The task is to find the pressure that brings the lattice parameter c of Al5BN6 (P3m1) to 14.5523 Å, within 0.0100 Å, with PBEsol calculations in VASP 6.6.1. No settings other than 0, 2.5, 5, 7.5 and 10 GPa were accessible to the calculations.

The first run, at 0 GPa, gives 14.6570 Å.
It is known that pressure usually shortens the lattice parameters. As the current value is too high, the next run uses 2.5 GPa and gives 14.6044 Å.
A straight line through the last two runs reaches the target at about 5.0 GPa. The nearest available setting, 5 GPa, gives 14.5541 Å.
With this value inside the tolerance, no further runs are needed.